**Search over pressure for a wanted mean nearest-neighbour distance of W3MoS8 (P-6m2)**

At which pressure does the mean nearest-neighbour distance of W3MoS8 (P-6m2) come to 2.388 Å, within 0.001 Å? Calculations with PBE+D3(BJ), run in VASP 6.6.1, are used to settle this. Runs are possible only at the following settings: 0, 1.5, 3 and 6 GPa.

At 0 GPa, the starting point, the result is 2.405 Å. The latest result is too high. The next setting is taken from the side indicated by the fact that pressure usually brings the atoms closer together, so the search proceeds to 3 GPa, where the value is 2.396 Å. Following a straight line through the previous two runs, the target should lie near 5.7 GPa. The nearest setting that can be used is 6 GPa, and it yields 2.388 Å. With this, the target of 2.388 Å is met within the tolerance, and no further runs are needed.